Calculations with PET-OMat-S in UPET 0.3.1 were used to find at which share of Al replaced by Ga the volume per atom of AlIn3N4 (P3m1) came to 14.92 Å³, within 0.02 Å³. Runs were possible only at 0, 33.3, 66.7 and 100 %.

The search began at 33.3 %, which gave 14.79 Å³.

The value fell short of the target, and one run alone gave no direction. A run at 66.7 % followed and gave 14.91 Å³.

The result matched the target of 14.92 Å³ within the tolerance, and no further runs were made.